Among 12 crystals that contain bromine, we look for a crystal whose density equals 5.3 g/cm³ within 0.1 g/cm³. Each candidate is calculated in turn with PET-OMat-S+D3(BJ) in UPET.

Each candidate's mean atomic mass, known in advance, appears in the table below.

```
candidate     structure  mean atomic mass (u)
BiBr3              C2/m                 112.2
K2Ag4IBrCl4          Pm                  71.5
MgSn2Br6          P-31m                  82.3
Zr2Br5Cl3            P1                  68.8
Cs2InAgBr6        Fm-3m                  96.8
H2C9S2Br2N2         P-1                  21.3
SiBr4             P-43m                  69.5
Hg2BrN              R3m                 123.8
CsAuBr2Cl            Cm                 105.0
RbBr          rock salt                  82.7
MgCdI2Br2          Pmm2                  91.7
CsRbGa2BrCl5       Imm2                  61.5
```

Earlier results for crystals that contain bromine show that those with a higher mean atomic mass mostly have a higher density, and this trend guides the choice among the candidates.

1. The first candidate, SiBr4, gives 3.3 g/cm³.
2. This is too low, so we turn to a crystal with a higher mean atomic mass: CsAuBr2Cl, with 105.0 u, gives 5.3 g/cm³.

The result identifies this crystal as the one sought.